The question is which thickness of a hydrogen-capped film with (11-20) faces gives Ge (P6_3/mmc) an ionisation energy of 4.888 eV, with a tolerance of 0.050 eV. Runs with PBE in SIESTA 5.4.2 settle it. The geometries rest on PBEsol, with which we relax each crystal before the calculations reported here. We can run the calculation only at 4, 6, 8 and 10 Å.

At 10 Å, the starting point, the calculation yields 4.410 eV. With the first run at the outermost setting and its value too low, all remaining settings lie on a single side. The calculation therefore continues with 8 Å, which yields 4.588 eV.

Still short of the target after a step in the right direction, we go on to 6 Å and obtain 4.905 eV. Here the result reaches the target of 4.888 eV within the tolerance, and the search ends.